## Finding the biaxial strain in the (001) plane at which BaAg2SnS4 (I222) reaches a target volume per atom

Calculations with SevenNet-l3i5 in SevenNet 0.13.0 were used to determine the biaxial strain in the (001) plane at which BaAg2SnS4 (I222) attains a volume per atom of 26.377 Å³, within 0.020 Å³. Within this study, runs can be made at -0.5, 0, +0.5 and +1 % and at no other setting.

We started at +0.5 %, which gives 26.270 Å³.

At this stage the result was too low. It is known that stretching a crystal usually gives it more volume, so +1 % was chosen next, giving 26.391 Å³.

No further settings were tried, as this value falls within the tolerance. The search thus required two runs.